# Matching a wanted formation energy within crystals that contain indium: a computational search

Using SIESTA with WC, we calculate the formation energy of 12 crystals that contain indium, one at a time, until one reaches −2.0433 eV/atom within 0.0600 eV/atom. Earlier calculations provide the following mean nearest-neighbour distances for the candidates.

| candidate | structure | mean nearest-neighbour distance (Å) |
|---|---|---|
| In2Au3Bi | C2/m | 2.92 |
| InCu7Ag2Sn2 | P3m1 | 2.63 |
| ScGa2InSe6 | R3 | 2.60 |
| MnInNi2 | Heusler | 2.59 |
| AlIn3As4 | R3m | 2.58 |
| HfIn3N4 | Pm-3m | 2.35 |
| In2Au9Sn | P-3m1 | 2.93 |
| Zn2AlInO5 | P6_3/mmc | 1.95 |
| InAuPdSb | P3m1 | 2.76 |
| GaIn2SbAs2 | P3m1 | 2.63 |
| YIn3N4 | Pm-3m | 2.37 |
| Sc2AlInN4 | P3m1 | 2.03 |

Earlier results for crystals that contain indium show that those with a larger mean nearest-neighbour distance mostly have a higher formation energy, which guides our choice among them.

Our first calculation, for In2Au9Sn, yields −0.0775 eV/atom. The value is above the target. The next candidate should have a smaller mean nearest-neighbour distance. Zn2AlInO5 has 1.95 Å, and it gives −2.0130 eV/atom. With this result the crystal meets the target of −2.0433 eV/atom, and we stop after two runs.